### How to set the biaxial strain in the (001) plane so that Cd2HgS3 (I-4m2) reaches a chosen density

The question is at which biaxial strain in the (001) plane the density of Cd2HgS3 (I-4m2) reaches 5.858 g/cm³, within 0.010 g/cm³. I answered it with Stillinger-Weber calculations in LAMMPS. For this one, runs can be done at -2, -1, 0, +1 and +2 % and nowhere in between.

The run at -2 % is the starting point, and it yields 5.926 g/cm³. The value so far is too high. Since stretching a crystal usually lowers its density, the next setting to try is 0 %, and that gives 5.790 g/cm³. Fitting a straight line to the last two runs suggests -1.0 %. The closest setting on offer is -1 %, and the result is 5.856 g/cm³. That meets the target within the tolerance, and the search ends here.

Here is the full list of runs, in the order I ran them:

| strain (%) | density (g/cm³) |
|---|---|
| -2 | 5.926 |
| 0 | 5.790 |
| -1 | 5.856 |